**The biaxial strain in the (001) plane that gives CaTe (rock salt) a chosen band gap**

Calculations with PBEsol0, run in PySCF, were used to find the biaxial strain in the (001) plane that brings the band gap of CaTe (rock salt) to 2.637 eV, allowing a deviation of 0.010 eV. Before these calculations, each structure was relaxed with PBEsol. Calculations for this entry are available only at -3.6, -2.4, -1.2 and 0 %.

Starting at 0 %, the calculation gives 2.868 eV. Too high at the extreme setting, so the next run moves inward. At -1.2 % the result is 2.790 eV.

By a linear estimate from the last two runs, the target should lie near -3.6 %. Using the closest available setting, -3.6 %, gives 2.632 eV. This meets the target of 2.637 eV within the tolerance, and the search is complete.